## Protocol: the biaxial strain in the (100) plane needed for a target mean nearest-neighbour distance of Y2AgGe2 (P4/mbm)

Aim: the biaxial strain in the (100) plane that brings the mean nearest-neighbour distance of Y2AgGe2 (P4/mbm) to 2.7612 Å, within 0.0010 Å. Method: PBE in VASP. The set of settings I can compute is fixed to -1, 0, +1 and +2 %, and no other setting can be checked.

I begin with a run at +1 % and obtain 2.7646 Å. So far the value is too high. It is known that stretching a crystal usually moves its atoms apart. I therefore choose -1 % as the next setting and obtain 2.7474 Å. Between -1 % and +1 % the target is crossed, so I choose 0 % next. The result is 2.7611 Å. This is close enough to 2.7612 Å, so no further run is needed.